Which of the crystals of three elements meets a target effective electron mass

Among 9 crystals of three elements, which one reaches an effective electron mass of 0.958 mₑ, within 0.030 mₑ? Calculations with rev-vdW-DF2 in VASP go through them one at a time. For every candidate, earlier calculations provide the minimum direct gap, listed below.

```
candidate	minimum direct gap (eV)
AlB3N4 (P-6m2)	2.393
CdSnO2 (Cmc2_1)	1.267
Ge3Bi2O9 (P6_3/m)	2.920
SnPb2O3 (P2_1/m)	1.841
ZnPbSe2 (R3m)	1.021
CdSn3O4 (Cm)	0.976
CdSnO2 (Aem2)	1.682
InAlN2 (P3m1)	0.605
SnPbI6 (R3)	0.645
```

In earlier results for crystals of three elements, a larger effective electron mass mostly came with a larger minimum direct gap, so the minimum direct gap serves as a guide. For the first candidate, CdSnO2 (Cmc2_1), the calculated effective electron mass is 0.239 mₑ. Below target. Next is AlB3N4, chosen for its larger minimum direct gap (2.393 eV), and it gives 0.690 mₑ. Since the value falls short, we turn to Ge3Bi2O9, with a larger minimum direct gap of 2.920 eV. The result is 0.939 mₑ. So Ge3Bi2O9 is the match, at 0.939 mₑ, found after three runs.